**Finding the biaxial strain in the (010) plane that gives AlPO4 (P2_1) a chosen band gap**

We want the band gap of AlPO4 (P2_1) to come to 6.089 eV, give or take 0.007 eV, by changing the biaxial strain in the (010) plane. Each run is a calculation with r2SCAN+D3(BJ) in VASP. The atomic positions and cell shapes come from an earlier relaxation with PBE. Only the following settings are available for runs: -3, -1.5, 0, +1.5 and +3 %.

Starting at -3 %, we find 6.154 eV. The result at the extreme setting exceeds the target, which leaves settings on a single side. Of these, 0 % is the next to run, and it returns 6.092 eV. That is within the tolerance, and the search is complete.